**Search over pressure for a set density in Fe2Co2N (P4/mmm)**

This brief seeks the pressure that brings the density of Fe2Co2N (P4/mmm) to 7.86 g/cm³ within 0.03 g/cm³, using SevenNet-l3i5 in SevenNet. Runs can be performed only at 0, 2.5, 5, 7.5 and 10 GPa.

First run: 8.28 g/cm³ at 5 GPa. The value so far is too high. Since pressure raises the density, the next setting is 0 GPa, which gives 7.84 g/cm³. That is close enough to 7.86 g/cm³, and the search finishes here. Interpolation between the runs puts exactly 7.86 g/cm³ at about 0.23 GPa.